## Band gap of AlGa3SbAs3 (Cm) as a function of strain along [001] under uniaxial stress

Target: a band gap of 0.28 eV for AlGa3SbAs3 (Cm), within 0.01 eV. Setting varied: strain along [001] under uniaxial stress. Method: LDA in CP2K 2026.2. Structure relaxation was done with r2SCAN prior to the calculations listed here. The data set covers -1.6, -0.8, 0 and +0.8 % and no other settings.

At -0.8 %, the first run gives 0.26 eV.

The result is below the target. A second run at -1.6 % shows the direction. It gives 0.28 eV. This meets the target of 0.28 eV. The setting is -1.6 %, with 0.28 eV. The search took two runs.